Searching crystals that contain carbon for a target maximum zone-centre phonon frequency without LO shift

The aim is to find, among 13 crystals that contain carbon, one with a maximum zone-centre phonon frequency without LO shift of 999.3 cm⁻¹, within a tolerance of 20.0 cm⁻¹. The calculations use PET-OMat-S in UPET and are done one candidate at a time. Earlier calculations give the mean nearest-neighbour distance for every candidate, as shown in the following table.

| candidate | mean nearest-neighbour distance (Å) |
|---|---|
| NbMnC2 (Amm2) | 1.90 |
| Li2As2C (I4/mmm) | 2.15 |
| NbW2C3 (P-6m2) | 2.11 |
| TiCrAlC (P6_3mc) | 2.18 |
| ZrTa5C6 (P-3m1) | 2.24 |
| Ti2Ta3Sn2C3 (P3m1) | 2.24 |
| Re6SiGeC2 (P4/mmm) | 2.20 |
| CoCuBC (Amm2) | 1.85 |
| Fe3Co3Pb2C2 (P-4m2) | 2.11 |
| ZrVCr4C4 (C2/m) | 2.00 |
| HfTiCN (P3m1) | 2.23 |
| ZrHfSiC (P4/mmm) | 2.52 |
| Al3Pt3BC (Amm2) | 2.16 |

For crystals that contain carbon, earlier results suggest that a larger mean nearest-neighbour distance usually comes with a lower maximum zone-centre phonon frequency without LO shift, and the search follows this.

For the first candidate, Al3Pt3BC, the maximum zone-centre phonon frequency without LO shift comes out as 594.0 cm⁻¹. Since the value falls short of the target, CoCuBC was taken next because of its smaller mean nearest-neighbour distance of 1.85 Å. The result is 987.1 cm⁻¹. So this is the crystal that was looked for, and no further candidates need to be checked.